### Tuning the mean nearest-neighbour distance of CoPdPt2Si4 (Pm) by biaxial strain in the (100) plane

The mean nearest-neighbour distance of CoPdPt2Si4 (Pm) is to reach 2.3581 Å, within 0.0020 Å, by a suitable choice of biaxial strain in the (100) plane. Calculations with PBE in CP2K find it. Runs are possible only at -2, -1, 0, +1 and +2 %.

We begin at +1 % and obtain 2.3830 Å.

Because stretching a crystal usually moves its atoms apart, a result that is too high calls for 0 % next. It gives 2.3745 Å.

A linear estimate gives about -1.9 %. The nearest setting that can be run is -2 %. It gives 2.3577 Å.

This is within the tolerance, and the search stops here, after three runs.